The aim of this part of the work was to locate the shear strain between [100] and [001] for which the mean nearest-neighbour distance of PbTiO3 (P4mm) equals 1.991 Å within a tolerance of 0.001 Å. The calculations were carried out with r2SCAN in VASP 6.6.1. Since runs are possible only at 0, +1.2, +2.4 and +3.6 %, the answer is restricted to these values.

The first calculation, at 0 %, gives 1.995 Å. With the first run at the edge of the range giving too high a value, the search could continue in one direction only, and the run at +1.2 % then gave 1.991 Å. This value lies within the tolerance, so the search was complete after two runs.